The task is to find, among 16 crystals of space group I-4 that contain antimony, a crystal whose maximum zone-centre phonon frequency without LO shift is 294 cm⁻¹, with a tolerance of 20 cm⁻¹. Each candidate is calculated in turn using MACE-MPA-0 in MACE 0.3.16.

The candidates, with their known mean atomic mass, are listed in the following table.

```
candidate   mean atomic mass (u)
SrCaGaSbO6                    42
Al5SbP4                       38
MgZnPb2Sb4                   124
Ga5Sb4As                      91
InB4Sb4P                      68
In5SbP4                       82
Al4Sb2AsP                     57
TlGe2SbN4                     66
AlGa4Sb5                      91
AlIn4SbP4                     73
MgZnSi2Sb4                    79
ZnCdSn2Sb4                   113
MgZnSn2Sb4                   102
MgZnGe2Sb4                    90
Ga5SbP4                       59
Ga4InSb4P                     91
```

For crystals of space group I-4 that contain antimony, previous results indicate that the maximum zone-centre phonon frequency without LO shift is mostly lower where the mean atomic mass is higher. The search makes use of this when choosing the next crystal.

The search begins with MgZnSn2Sb4, for which the calculation gives 257 cm⁻¹. As the result lies below the target, the next choice is Ga5Sb4As, with a lower mean atomic mass of 91 u. It gives 221 cm⁻¹. Contrary to the rule of thumb, Ga5Sb4As takes us further from the target. Clearly mean atomic mass is not the only factor, and we continue. Since the value falls short of the target, the next candidate should have a lower mean atomic mass. This is MgZnSi2Sb4, at 79 u, which yields 304 cm⁻¹. This crystal meets the requirement, and the search is complete.